Calculations with the unnamed plane-wave code at the PBEsol+U level were carried out candidate by candidate to find which of 8 crystals that contain oxygen has a refractive index of 2.772 within 0.030.

Table entries below give the band gap of each candidate as known from earlier calculations.

```json
[
  {"candidate": "ScAuO2 (P6_3/mmc)", "band gap (eV)": 1.9},
  {"candidate": "TiO2 (rutile)", "band gap (eV)": 2.3},
  {"candidate": "LiScO2 (R-3m)", "band gap (eV)": 3.8},
  {"candidate": "LiScO2 (P6_3/mmc)", "band gap (eV)": 3.8},
  {"candidate": "CuScO2 (P6_3/mmc)", "band gap (eV)": 3.1},
  {"candidate": "SiO2 (rutile)", "band gap (eV)": 5.4},
  {"candidate": "GeO2 (rutile)", "band gap (eV)": 1.6},
  {"candidate": "ScAuO2 (R-3m)", "band gap (eV)": 1.8}
]
```

In earlier results for crystals that contain oxygen, crystals with a larger band gap mostly had a lower refractive index, which guides the selection here.

The first candidate is TiO2, with a calculated refractive index of 2.599. With the result below the target, we turned to ScAuO2 (R-3m), whose band gap of 1.8 eV is smaller, and found 2.779. The search therefore ends with this crystal, which is the one that was sought.